Screening crystals that contain scandium for one particular maximum zone-centre phonon frequency without LO shift

Here are 11 crystals that contain scandium. We want one whose maximum zone-centre phonon frequency without LO shift comes to 603 cm⁻¹, within 20 cm⁻¹. Candidates are calculated one after another with PET-OMAD-S in UPET 0.3.1. Earlier calculations already give the mean nearest-neighbour distance of each candidate. The table below lists them.

| candidate | structure | mean nearest-neighbour distance (Å) |
|---|---|---|
| YSc3Al3N7 | R3m | 2.1565 |
| La2Sc2SiSn | I4mm | 2.9989 |
| Sc2BN3 | C2/m | 1.8890 |
| ScPb2BiS6 | Fm-3m | 2.6721 |
| YSc2N3 | Immm | 2.2539 |
| ScAg4 | I4/m | 2.8812 |
| ScAlP2 | R-3m | 2.5501 |
| ScAl2InN4 | P2/m | 2.1068 |
| ScGa4InN6 | Cm | 1.9725 |
| YSc2In2N5 | Immm | 2.2729 |
| Sc2ZnPt | Heusler | 2.8291 |

Among crystals that contain scandium, a larger mean nearest-neighbour distance usually goes with a lower maximum zone-centre phonon frequency without LO shift. The search uses this as a guide.

The first candidate is ScAlP2. Its maximum zone-centre phonon frequency without LO shift comes out at 322 cm⁻¹. That is too low, so the next candidate should have a smaller mean nearest-neighbour distance. The choice is ScAl2InN4, whose mean nearest-neighbour distance is 2.1068 Å. It gives 668 cm⁻¹. The last two results define a straight line. It reaches the target at a mean nearest-neighbour distance of roughly 2.1901 Å. YSc3Al3N7, at 2.1565 Å, is the nearest candidate left, and it gives 703 cm⁻¹. With YSc3Al3N7, the value went the wrong way. The mean nearest-neighbour distance clearly does not tell the whole story. We continue. A candidate with a larger mean nearest-neighbour distance should bring the value down. The next one is YSc2In2N5, whose mean nearest-neighbour distance is 2.2729 Å, and it gives 604 cm⁻¹. The result falls within the tolerance. This is the crystal the search set out to find.